We look for the strain along [001] under uniaxial stress that brings the uniaxial stress of CdTe (zinc blende) to 0.301 GPa, within 0.040 GPa, using r2SCAN calculations in the unnamed code. Only the settings -1.6, -0.8, +0.8 and +1.6 % are available for runs.

A first run at +1.6 % yields 0.395 GPa. The result so far is too high. As more stretching needs more tensile stress, the search moves to -0.8 %, which yields -0.184 GPa.

The runs at -0.8 % and +1.6 % bracket the target. A run at +0.8 %, between them, gives 0.193 GPa. The target 0.301 GPa lies between the results of the neighbouring settings +0.8 % and +1.6 %, yet both miss the tolerance. Closest: +1.6 %, giving 0.395 GPa. Linear interpolation puts the target at about +1.23 %.